# WTeS (R3m): finding the biaxial strain in the (0001) plane for a given volume per atom

Find the biaxial strain in the (0001) plane that brings the volume per atom of WTeS (R3m) to 21.224 Å³ within 0.020 Å³. Calculations use r2SCAN+D3(BJ) in VASP. Restrict the search to -1.5, -1, -0.5 and 0 %, since these are the only settings at which runs can be carried out.

At 0 % the result is 21.376 Å³.

The value so far is too high. Since stretching a crystal usually gives it more volume, the next setting to try is -0.5 %, which gives 21.223 Å³.

This is within the tolerance of the target, so the search ends here.

By interpolation, the setting for exactly 21.224 Å³ is about -0.497 %.